Searching crystals of space group I4/mmm for one with the wanted longitudinal speed of sound

To find a crystal with a longitudinal speed of sound of 4.47 km/s (within 0.20 km/s) among 15 crystals of space group I4/mmm, I ran PET-OMAD-S calculations in UPET, one candidate after another.

The table below lists each candidate together with its mean atomic mass, known beforehand.

```
candidate   mean atomic mass (u)
HfNi2Si2                      70
BaRu2As2                      98
Sc2InN3                       41
LuPd2Si2                      89
BaPd2P2                       82
AgAuSn                       141
Sn2Pb2Se3S                   115
CaCo2Ge2                      61
NbPd3                        103
Ca4P2O                        34
HfTi2C3                       52
CaRu2Ge2                      77
CaPd2P2                       63
V2In                          72
BaO2                          56
```

For crystals of space group I4/mmm, previous results suggest that where the mean atomic mass is higher, the longitudinal speed of sound is mostly lower. I let that guide the search. The search began with HfNi2Si2, giving 5.50 km/s. Since the result is above the target, I picked LuPd2Si2, whose mean atomic mass is higher, at 89 u. It came out at 4.59 km/s. So this is the crystal in question, and the search ended after two runs.